Finding the strain along [001] under uniaxial stress that gives Pb2SeS (P4/nmm) a target density

Runs with PBEsol in VASP 6.6.1 are used to find the strain along [001] under uniaxial stress at which the density of Pb2SeS (P4/nmm) equals 8.155 g/cm³ within 0.008 g/cm³. Calculations are available only at the following settings: -2.4, -1.6, -0.8 and 0 %.

We start at 0 % and obtain 8.046 g/cm³.

So far the result is too low. It is known that stretching a crystal usually lowers its density. The search therefore continues with -1.6 % and obtains 8.159 g/cm³.

With this value inside the tolerance, no further runs are needed.

Interpolating between the runs puts the exact value of 8.155 g/cm³ at about -1.543 %.